A value of the pressure is looked for at which the maximum zone-centre phonon frequency without LO shift of SiGe (P3m1) lies within 1.0 cm⁻¹ of 434.9 cm⁻¹. The calculations are done in the unnamed code with B3LYP. Runs are restricted to a fixed set of settings, namely 0, 1.5, 3, 4.5 and 6 GPa.

The search is started at 6 GPa, where 437.2 cm⁻¹ is obtained.

The first run was made at an end of the range, and the value obtained was too high. Only the settings on one side therefore remain, so 4.5 GPa is tried next. It gives 430.9 cm⁻¹. For the target of 434.9 cm⁻¹, the two neighbouring settings 4.5 GPa and 6 GPa bracket the value, but each misses it by more than the tolerance. The closest result is therefore taken: 437.2 cm⁻¹, obtained with 6 GPa. A linear estimate places the target at about 5.5 GPa.